This search covers 10 films with (010) faces. The goal is an ionisation energy of 5.60 eV within 0.10 eV, and we calculate candidates one at a time using RPBE in SIESTA 5.4.2. Before these calculations, all structures were relaxed with PBEsol. We already have the band gap for all candidates from earlier calculations. Here they are:

| candidate | crystal structure | film | band gap (eV) |
|---|---|---|---|
| Si2GeC(010) | Cm | 6.8 Å | 0.331 |
| ZnGeN2(010) | P2_1/c | 6.4 Å | 1.680 |
| NbGaO4(010) | Cmmm | 10.0 Å | 1.654 |
| YScN2(010) | C2/m | 8.3 Å | 0.314 |
| Sc2AlN3(010) | C2/c | 9.3 Å | 0.834 |
| AgPS3(010) | C2/m | 13.5 Å | 1.450 |
| HfSnO4(010) | P2_1/m | 3.5 Å | 2.958 |
| ScInN2(010) | Pna2_1 | 7.0 Å | 1.680 |
| PbSO3(010) | P2_1/m | 8.0 Å | 2.614 |
| GeSn2N4(010) | P2_1/m | 6.6 Å | 0.462 |

For films with (010) faces, earlier calculations suggest that the band gap and the ionisation energy tend to rise together: a larger band gap mostly means a higher ionisation energy. That guides which candidate to try.

The search begins with Sc2AlN3(010). Its ionisation energy is 3.70 eV. Too low a value calls for a larger band gap. The candidate ZnGeN2(010), with 1.680 eV, is calculated next and gives 5.60 eV. With that, the crystal we were after is found, after two runs.